Question: at which number of layers does the minimum direct gap of GaTe (P6_3/mmc) reach 0.9 eV, within 0.1 eV? Calculations with PBE+D3(BJ) in VASP are used to find out. The available settings are 1, 2, 3 and 4 layers, and no others can be run.

Starting at 1 layer, the calculation gives 1.9 eV.

Too high on the first run, which already used an extreme setting. The remaining choices all lie on one side. Trying 3 layers: 1.1 eV.

Right direction, too short a step. The next run at 4 layers gives 0.9 eV.

This meets the target of 0.9 eV. Search ends.

All runs described above are listed below in the order they were made.

\begin{tabular}{lr}
\hline
layers & minimum direct gap (eV) \\
\hline
1 & 1.9 \\
3 & 1.1 \\
4 & 0.9 \\
\hline
\end{tabular}